The task is to find the biaxial strain in the (001) plane at which Ir (fcc) has an electron–phonon coupling constant of 0.430. A deviation of 0.006 is allowed. Each run is a calculation with r2SCAN, done in the unnamed plane-wave code. Calculations are available only at -1.5, 0, +1.5 and +3 %.

First, a run at +3 %. This gives 0.527.

The first run used a setting at one end of the range, and its value is too high. Only settings on one side remain. The next run uses 0 %. It gives 0.429. This value is close enough to the target of 0.430. The search stops here.